The formation energy of crystals of space group C2/m: selecting a candidate with a desired value

The aim here is to identify, among 10 crystals of space group C2/m, a crystal whose formation energy equals −2.992 eV/atom within 0.050 eV/atom. Candidates are calculated one after another with PBE in Quantum ESPRESSO.

For each candidate, the mean atomic mass is already available and is listed below.

```
candidate   mean atomic mass (u)
Y2InN3                     55.78
BaSc2ZrS4                  55.84
Sc5ZrN6                    33.34
Hf3Ta2NbC6                 88.53
BaPd2As2                  100.00
NbAsP                      66.27
Y6AlGaN8                   46.39
Ni3RuSi8                   41.82
LaAlSi2O7                  30.37
YSc6InN8                   36.59
```

Among crystals of space group C2/m, a higher mean atomic mass has in earlier results mostly gone together with a higher formation energy. The search draws on this tendency.

1. The search begins with Hf3Ta2NbC6, whose formation energy is calculated to be −0.855 eV/atom.
2. To lower the result, the search moves to a lower mean atomic mass, selecting LaAlSi2O7 (30.37 u). The value obtained is −2.988 eV/atom.

This crystal is therefore the one sought, and the search ends.